The search covers 14 crystals of space group Cmmm, with the goal of a maximum zone-centre phonon frequency without LO shift of 338 cm⁻¹ within 20 cm⁻¹. One candidate at a time is calculated with PET-MAD-S 1.6, run in UPET 0.3.1.

Earlier calculations provide the mean nearest-neighbour distance for every candidate. These values are collected in the following table.

| candidate | mean nearest-neighbour distance (Å) |
|---|---|
| SrMgC4 | 1.65 |
| RbNa3F4 | 2.38 |
| SnSiO4 | 1.83 |
| ZrTaCo4Si4 | 2.34 |
| InWO4 | 1.98 |
| SnPb7Se4S4 | 3.02 |
| CaCd2S3 | 2.61 |
| AgSbF4 | 2.23 |
| GaIn3P4 | 2.62 |
| LuSc2F9 | 2.02 |
| Mg3PbF8 | 2.13 |
| Sc7InN8 | 2.23 |
| YAl2InN4 | 2.22 |
| Cr2MoO9 | 1.81 |

The search is guided by a trend seen in earlier results for crystals of space group Cmmm, where a larger mean nearest-neighbour distance mostly comes with a lower maximum zone-centre phonon frequency without LO shift.

For InWO4, the first candidate, the result is 867 cm⁻¹. The value is above the target. The next candidate therefore has a larger mean nearest-neighbour distance: ZrTaCo4Si4, at 2.34 Å, gives 551 cm⁻¹. A straight line through the last two results puts the target at a mean nearest-neighbour distance of about 2.58 Å. Of the candidates left, CaCd2S3 (2.61 Å) comes nearest, and it gave 321 cm⁻¹. This is the crystal the search was looking for, so no further candidates need to be checked.